# Pressure and the mean nearest-neighbour distance of TiTaPd2Si4 (Pm)

For TiTaPd2Si4 (Pm), the aim is a mean nearest-neighbour distance of 2.42 Å within 0.01 Å, reached by varying the pressure. The runs use MACE-MPA-0 in MACE. Runs can be carried out at 0, 2.5, 5 and 10 GPa, and at no other setting.

At 2.5 GPa, the initial run gives 2.46 Å. The value obtained so far is too high. Since pressure usually brings the atoms closer together, the next run uses 10 GPa, which gives 2.42 Å. This is within the tolerance, and the search ends after two runs.